### Electron affinity of single layers and selection of a candidate

The aim is to identify which of 14 single layers has an electron affinity of 3.68 eV, within 0.08 eV. The electron affinity is calculated for one candidate at a time with r2SCAN in VASP. All structures were relaxed beforehand with PBEsol, and these geometries were kept for the present calculations.

The band gap of each candidate is known from earlier calculations and is listed below.

| candidate | band gap (eV) |
|---|---|
| GaSe | 2.34 |
| TlI | 3.03 |
| MoTe2 | 1.31 |
| ZrHf2Se6 | 0.76 |
| Zr2Hf4Se11S | 0.79 |
| SnPbSe2 | 1.17 |
| GaIn2Se3 | 2.21 |
| GaBiS3 | 1.62 |
| BiSbS3 | 1.00 |
| Sb2PICl2 | 1.20 |
| BiSbBr6 | 2.88 |
| BiSbI6 | 2.60 |
| ZrHf2TiS8 | 0.92 |
| BiSbCl6 | 3.18 |

For single layers, earlier results indicate that the electron affinity is mostly smaller where the band gap is larger. The candidates are chosen on this basis. A first calculation for ZrHf2Se6 gave an electron affinity of 5.04 eV. Since the value was above the target, GaIn2Se3 was tried next, with a larger band gap of 2.21 eV. The result was 3.74 eV. The result lies within the tolerance, and the crystal is taken as the one that was looked for.